# A crystal with a given longitudinal speed of sound among crystals of three elements

Goal: a longitudinal speed of sound of 3.516 km/s, within 0.100 km/s, among 10 crystals of three elements. Candidates are calculated singly with PET-OMAD-S in UPET.

The mean atomic mass of each candidate is already known and is listed below.

| candidate | structure | mean atomic mass (u) |
|---|---|---|
| La2Y2Si3 | P-6m2 | 77.13 |
| TaNbC2 | R-3m | 74.47 |
| HgPb3F8 | Pm-3m | 81.18 |
| LaCuO2 | R-3m | 58.61 |
| SrCa3Te4 | Pm-3m | 89.78 |
| VCu3S4 | I-42m | 46.23 |
| AlNiCu2 | P2/m | 53.19 |
| Sn4PbSe5 | I4/mmm | 107.69 |
| Ti2VC3 | I4/mmm | 30.45 |
| GaCdCu | Pmmm | 81.89 |

Earlier results hold a useful trend for crystals of three elements. Their longitudinal speeds of sound mostly fall as their mean atomic masses rise, so a higher mean atomic mass points to a lower longitudinal speed of sound, and this guides the choice.

The first candidate is SrCa3Te4, with a longitudinal speed of sound of 3.754 km/s.

The value exceeds the target. A crystal with a higher mean atomic mass is next, Sn4PbSe5 with 107.69 u, and it gives 3.442 km/s.

That meets the tolerance. The search ends here after two runs.